## Tuning the maximum zone-centre vibration frequency of TaCu3S4 (P-43m) by share of S replaced by Se

At what share of S replaced by Se does TaCu3S4 (P-43m) have a maximum zone-centre vibration frequency of 412.2 cm⁻¹, within 0.7 cm⁻¹? PBEsol runs in VASP 6.6.1 are used to find out. Runs are possible only at 0, 25, 50, 75 and 100 %.

Run one: 100 %, giving 279.1 cm⁻¹. Already at an end of the range, the first run gave a value that is too low. That leaves settings on one side only. Next is 50 %, which gives 406.7 cm⁻¹. The last step went the right way but not far enough. Next comes 25 %, further on. It gives 410.9 cm⁻¹. The change helped but did not suffice. At 0 %, further along, the value is 412.7 cm⁻¹. Here the search ends, since the result is within the tolerance. By interpolation between runs, about 6.9 % would give exactly 412.2 cm⁻¹.